## Screening crystals of space group Cm that contain sulfur for a given band gap

Among 10 crystals of space group Cm that contain sulfur, the search looks for a band gap of 1.487 eV, allowing 0.070 eV. Each candidate is calculated separately with PBE in VASP.

The following table gives the mean atomic mass of each candidate, known before the search.

```
candidate,mean atomic mass (u)
Mg2Zn3Te4S,79
SiGe2PbS5,60
Ag2Sb2Te3S3,94
Cd5Te2Se2S,101
Lu4S5O,88
ZnHg2Se2S,109
Zn2Cd2HgSeS4,76
BaPbSO5,57
Ge2Sb2S5,61
GeSnSb4S8,67
```

The choice of the next candidate follows a trend from earlier results for crystals of space group Cm that contain sulfur: where the mean atomic mass is higher, the band gap is mostly smaller.

First, BaPbSO5 is calculated. Result: 3.516 eV. Too high. A crystal with a higher mean atomic mass is chosen, Ag2Sb2Te3S3 (94 u), and gives 0.000 eV. The last two results define a straight line that reaches the target at a mean atomic mass of about 78 u. The next candidate, Mg2Zn3Te4S (79 u), gives 1.490 eV. With this result inside the tolerance, the crystal is identified and the search is complete after three runs.